### Data on MgSn5O6 (Cm): density versus pressure

Calculations with PBE+D3(BJ) in VASP were used to determine at which pressure the density of MgSn5O6 (Cm) comes to 6.327 g/cm³, within 0.080 g/cm³. Runs are available at 0, 5, 10 and 20 GPa and at no other settings, which means the setting in question can only be one of these.

A first calculation at 0 GPa yields 5.729 g/cm³. It is known that pressure raises the density. With the current value too low, this pointed the search toward 10 GPa, and the run there gave 6.787 g/cm³. A linear estimate from the last two results places the target near 5.7 GPa. The closest setting available is 5 GPa, where the value is 6.367 g/cm³. Since the value is within the tolerance, the search ends at this run, having used three runs in total.

The following table gathers these runs, ordered as they were performed.

```
pressure (GPa)  density (g/cm³)
0                         5.729
10                        6.787
5                         6.367
```